## Dependence of the in-plane stress of Si5Sn (P2_1/m) on biaxial strain in the (001) plane

The aim was to find the biaxial strain in the (001) plane at which the in-plane stress of Si5Sn (P2_1/m) reached −2.0 GPa, within 0.4 GPa. This was determined by calculations with r2SCAN+rVV10 in VASP. No settings other than -2, -1, +1 and +2 % could be used for the runs.

At +2 %, the initial calculation yielded 3.7 GPa. The current value was too high, and because more stretching needs more tensile stress, the search turned to the side this implied. At +1 % the result was 1.9 GPa.

A straight line through the last two results reached the target at about −1.2 %. The nearest available setting was −1 %, which gave −1.9 GPa. This met the target of −2.0 GPa within the tolerance, and no further runs were made.

Every run mentioned above appears in the following table, arranged in the order of execution.

\begin{tabular}{lr}
\hline
strain (\%) & in-plane stress (GPa) \\
\hline
2 & 3.7 \\
1 & 1.9 \\
-1 & -1.9 \\
\hline
\end{tabular}